## A step-by-step search among crystals of space group Cm for a target band gap

Here is our question. Which of 13 crystals of space group Cm has a band gap of 0.63 eV, within 0.07 eV? We calculate the band gap for one candidate at a time, using PBEsol in the unnamed plane-wave code. The next table shows one known value per candidate. It is the formation energy, taken from earlier calculations.

```
candidate     formation energy (eV/atom)
Mg4TeS3                           -1.236
AlGaIn4P6                         -0.286
Zr3HfPb8                          -0.080
Ga3In3Sb5As                       -0.105
Zn2PbTe2Se                        -0.329
HfTiNbVO8                         -2.902
Mg2Cd3Te3Se2                      -0.672
Ga6Sb5P                           -0.127
ZnBe2CdTeSe3                      -0.586
Co3Ni3As4P2                       -0.431
Mg2Cd2SeS3                        -0.988
La2TaSbO8                         -2.843
AlInSbN                           -0.191
```

For crystals of space group Cm, a higher formation energy mostly goes with a smaller band gap. Earlier results show this. It helps us pick the next candidate.

We start with ZnBe2CdTeSe3. The calculation gives 1.62 eV. This result is too high. So we pick a crystal with a higher formation energy. We choose Zr3HfPb8, whose formation energy is -0.080 eV/atom. It gives 0.00 eV. By a straight line through the last two points, the target lies near -0.277 eV/atom in formation energy. AlGaIn4P6 (-0.286 eV/atom) is nearest and gives 0.96 eV. A linear estimate from the last two results places the target near a formation energy of -0.215 eV/atom. The closest remaining candidate is AlInSbN, at -0.191 eV/atom, giving 0.00 eV. This search ends without finding the wanted crystal. The results so far narrow the formation energy down to a range. The search rule narrows it in the same way. That range runs from -0.286 eV/atom to -0.191 eV/atom. No untried candidate has a formation energy inside it. The closest we came was AlGaIn4P6, at 0.96 eV.